At which pressure does the Drude plasma energy of YB2 (P6/mmm) attain 5.11 eV, within a tolerance of 0.01 eV? This question is addressed by BLYP calculations in VASP. In the present work, only the settings 0, 3, 6 and 12 GPa were accessible to calculation.

A first calculation is made at 6 GPa, giving 5.07 eV. The result falls short of the target. As the direction of the dependence is not yet known, a further run at 12 GPa is performed, yielding 5.14 eV. Results for the neighbouring settings 6 GPa and 12 GPa lie on either side of the target of 5.11 eV, and neither is within the tolerance. The best available setting is thus 12 GPa, which gives 5.14 eV. Interpolating linearly between the two results yields an estimate of about 9.4 GPa.